For AlGa2InSb4 (Pmm2), the biaxial strain in the (001) plane is sought at which the band gap comes to 0.629 eV, with a tolerance of 0.004 eV. The runs are r2SCAN calculations performed in the unnamed plane-wave code. The available runs are restricted to -2.4, -1.6, -0.8 and 0 %, and no intermediate settings can be computed.

The first run, at 0 %, gives 0.545 eV. The search began at an extreme of the available settings. The value obtained there was too low, which leaves only settings on one side. Of these, -0.8 % is taken next and gives 0.576 eV. From a linear estimate based on the last two runs, the target lies at about -2.17 %. The next run is therefore made at -2.4 %, the nearest available setting, and gives 0.628 eV. With this result inside the tolerance, the search ends.

The runs described above are listed below in the order in which they were performed.

\begin{tabular}{lr}
\hline
strain (\%) & band gap (eV) \\
\hline
0 & 0.545 \\
-0.8 & 0.576 \\
-2.4 & 0.628 \\
\hline
\end{tabular}